# Search over biaxial strain in its plane for the ionisation energy of WS2 (single layer)

Sought: the biaxial strain in its plane that gives WS2 (single layer) an ionisation energy of 5.750 eV ± 0.005 eV. Method: PBEsol. Program: GPAW. Calculations are available only at -1, -0.5, 0, +0.5 and +1 %.

Starting at 0 %, the value obtained is 5.740 eV.

The result lies below the target. To find out which way the value moves, a run at +0.5 % is made, giving 5.763 eV.

Neither 0 % nor +0.5 % gives a result within the tolerance, although the target 5.750 eV lies between their results and no setting lies between them. The better of the two is 0 %, at 5.740 eV. The linear estimate for the target is about +0.22 %.